## Biaxial strain in the (100) plane and the volume per atom of SiGeO4 (Cc)

This section asks one question. What biaxial strain in the (100) plane gives SiGeO4 (Cc) a volume per atom of 15.087 Å³, within 0.040 Å³? Runs with PBEsol in GPAW settle it. Only the settings -1, 0, +1 and +2 % are available for runs.

We start at +1 %. The result is 15.303 Å³. The current result is too high. Because stretching a crystal usually gives it more volume, the search turned to −1 %, which gave 14.759 Å³. A straight line through the last two runs reaches the target at about +0.2 %. The nearest available setting is 0 %. It gives 15.063 Å³. This is within the tolerance, and the search ends.